There are 11 crystals of space group P3m1 that contain sulfur to choose from. We want one with a band gap of 1.703 eV, give or take 0.080 eV. Each candidate is calculated in turn with WC in GPAW 26.7.0. The crystal structures were relaxed beforehand with a different method, PBEsol. The table below gives the mean atomic mass of each candidate, which is known in advance.

```
candidate,mean atomic mass (u)
Cd2SeS,83.96
Cd6SeS5,76.14
Cd2HgS3,86.93
Mg3HgTe2SeS,79.97
Zn2Cd2SeS3,66.34
Mg2Zn2SeS3,44.32
Mg6SeS5,32.09
MgZn2S3,41.87
Ba2NiPtS6,72.08
Pb3TeSeS,143.37
Zn3Cd3SeS5,64.39
```

Among crystals of space group P3m1 that contain sulfur, a higher mean atomic mass mostly goes with a smaller band gap, according to earlier results. The search uses this to pick the next candidate.

For Cd2SeS, the first candidate, the band gap is 0.646 eV. The result is below the target. We turn to a crystal with a lower mean atomic mass: Mg2Zn2SeS3, at 44.32 u. Its result is 1.720 eV. The result is within the tolerance of the target value. This crystal is the answer.